For Sn2SeS3 (Cm), I determine with r2SCAN+D3(BJ) calculations in the unnamed plane-wave code the biaxial strain in the (100) plane at which the strain normal to the plane comes to 1.204 % within 0.100 %. Calculations were feasible at -1.5, -0.75, +0.75 and +1.5 % and at no other setting.

The initial run at +0.75 % gives a value of -0.611 %. At this point my result was too low. It is known that a crystal that is stretched in a plane usually gets thinner across it, so the next setting I chose was -0.75 %, and it yielded 0.584 %. From a linear estimate based on the last two runs, I expect the target near -1.53 %. I run the closest available setting, -1.5 %, and obtain 1.136 %. This matches the target of 1.204 % within the tolerance, so I stopped the search after three runs.